This section determines the biaxial strain in the (010) plane at which Ga2AsP (Cm) has a volume per atom of 21.98 Å³, to within 0.05 Å³, using PBEsol calculations in VASP 6.6.1. I could run the calculations only at the following settings: 0, +1, +2 and +3 %.

I began at +3 %, which gave 22.31 Å³. The last result was too high, and because stretching a crystal usually gives it more volume, the following run used +1 %. It returned 21.64 Å³. A straight line through the last two runs reaches the target at about +2.0 %. The nearest available setting is +2 %, and it gave 21.97 Å³. This meets the target: at +2 %, the value is 21.97 Å³. The search took three runs.